Calculations with PBEsol in VASP 6.6.1 are used to find the share of Sb replaced by P at which the volume per atom of AlSb (zinc blende) matches 20.5 Å³, with a tolerance of 0.4 Å³. Runs were possible at 0, 25, 50, 75 and 100 % only, and the discussion below is confined to these settings.

The first calculation, at 25 %, gives 26.8 Å³.

This value is above the target, and a single run does not reveal in which direction the setting should change. A second calculation is therefore made at 75 %, giving 22.4 Å³.

The straight line defined by the last two results crosses the target at roughly 97 %. The run at 100 %, the nearest setting, gives 20.5 Å³.

The result agrees with the target of 20.5 Å³ to within the tolerance, so no further runs are required.